Our task is to find the biaxial strain in the (110) plane at which C (Ia-3) has a mean nearest-neighbour distance of 1.4476 Å, within 0.0010 Å. Calculations with r2SCAN, run in GPAW 26.7.0, will answer it. We can carry out runs at -2.4, -1.2, 0, +1.2 and +2.4 % and at no other settings.

Starting at +1.2 %, we find 1.4524 Å. So far the value is too high. Physics gives a clear hint here: stretching a crystal usually moves its atoms apart. Following that hint, we move to -1.2 % and obtain 1.4423 Å. A straight line through the last two runs reaches the target at about +0.1 %. The nearest setting available is 0 %, which gives 1.4475 Å. That is close enough to the target of 1.4476 Å, so we stop.